**Density of Ga3AlAs4 (P-43m) as a function of share of Ga replaced by In**

For Ga3AlAs4 (P-43m), we look for the share of Ga replaced by In that brings the density to 5.02 g/cm³, to within 0.02 g/cm³, using PBEsol calculations in VASP 6.6.1. For this, the options are 0, 33.3, 66.7 and 100 %, with nothing outside that list.

We start at 100 %, which gives 5.20 g/cm³. Run one used an extreme setting, and its value was too high. That leaves settings on one side only, and 33.3 % comes next, giving 5.01 g/cm³.

This is close enough to 5.02 g/cm³, and the search ends. For exactly 5.02 g/cm³, interpolating between the runs gives a setting of about 36.8 %.